Among 12 crystals of 5 elements, one is sought whose effective electron mass lies within 0.050 mₑ of 0.334 mₑ. The effective electron mass is obtained candidate by candidate from PBE calculations in VASP 6.6.1.

The table below lists the band gap for each candidate, taken from earlier calculations.

```
candidate             band gap (eV)
SrScTaZnO6 (F-43m)             0.71
MgCdWMoO8 (P2)                 2.61
Zn2Cd2HgSe3S2 (Cm)             0.42
BaSrZrPbO6 (Pmmm)              1.37
ScAlGa4In2O12 (P1)             1.76
RbCd2BO3F2 (R32)               2.20
Al4GaInB2P8 (Pm)               0.70
Zn2Ga2CdGeO8 (Cm)              0.64
Ca3Zn6BiAs3P2 (P31m)           0.31
BaLiScTeO6 (F-43m)             1.48
Ba3ZrHfSnO9 (Amm2)             3.43
ScAlGa2In2N6 (Cm)              1.20
```

For crystals of 5 elements, earlier calculations indicate that the effective electron mass is mostly larger where the band gap is larger. The selection of candidates follows this trend. The first candidate is SrScTaZnO6, with an effective electron mass of 1.269 mₑ. The result exceeds the target. The next candidate is therefore Ca3Zn6BiAs3P2, whose band gap is smaller at 0.31 eV, and it yields 0.142 mₑ. Linear estimation from the last two results points to a band gap near 0.38 eV. Zn2Cd2HgSe3S2, whose band gap is 0.42 eV, is the closest left, and it gives 0.060 mₑ. Zn2Cd2HgSe3S2 does not follow the expected tendency: its result moves away from the target, so factors other than the band gap play a part. With the result below the target, Al4GaInB2P8 follows, having a band gap of 0.70 eV, which is larger. Its result is 0.358 mₑ. This crystal meets the target within the tolerance and is the one sought, found after four runs.